We search 14 crystals of four elements for a Debye temperature of 395.06 K, within 10.00 K, calculating one candidate after another with SevenNet-0 as implemented in SevenNet.

For reference, the following table lists the mean nearest-neighbour distance of each candidate, taken from earlier calculations.

| candidate | structure | mean nearest-neighbour distance (Å) |
|---|---|---|
| GaInBi2O6 | R3 | 2.125 |
| Mg2Zn3CdO6 | R3 | 2.011 |
| Sc2GaInSe6 | R3 | 2.656 |
| NiCu3PtIr | P3m1 | 2.575 |
| Zr2TaNbN4 | Pmm2 | 2.237 |
| TaNbSiC | R3m | 2.330 |
| Ga4SbAsP2 | P-42m | 2.443 |
| TiSiN2O | Cc | 1.718 |
| Ca2TaSnO6 | P4/mmm | 2.190 |
| MnFe2Ni2Pt3 | Pmm2 | 2.542 |
| In6SbAs2P3 | P31m | 2.616 |
| VMo3Si4Ge4 | Imm2 | 2.628 |
| CoNiAsP | P-3m1 | 2.323 |
| MgZn2CdO4 | P3m1 | 2.018 |

Earlier results for crystals of four elements show that those with a larger mean nearest-neighbour distance mostly have a lower Debye temperature, which helps guide the choice here. Our first calculation, for GaInBi2O6, yields 293.74 K. That is too low, so we turn to a crystal with a smaller mean nearest-neighbour distance: TiSiN2O, whose mean nearest-neighbour distance is 1.718 Å. It gives 524.27 K. A linear estimate through the two most recent results gives a mean nearest-neighbour distance of about 1.946 Å. Of the candidates still available, Mg2Zn3CdO6 lies nearest at 2.011 Å, and its result is 398.26 K. So this crystal is the one sought, found in three runs.